Exercise: the biaxial strain in its plane that gives NbMoS4 (single layer) a chosen mean nearest-neighbour distance

Find the biaxial strain in its plane at which NbMoS4 (single layer) has a mean nearest-neighbour distance of 2.439 Å, within 0.001 Å. The runs use GFN1-xTB in tblite. Runs are possible only at -2, -1, 0, +1 and +2 %.

At 0 %, the first run gives 2.431 Å. The value is too low. We know that stretching a crystal usually moves its atoms apart, so +2 % is the setting to try, and it yields 2.446 Å. By a straight line through the last two runs, the target lies at about +1.1 %. Running +1 %, the closest available, yields 2.439 Å. This matches 2.439 Å within the tolerance, which ends the search.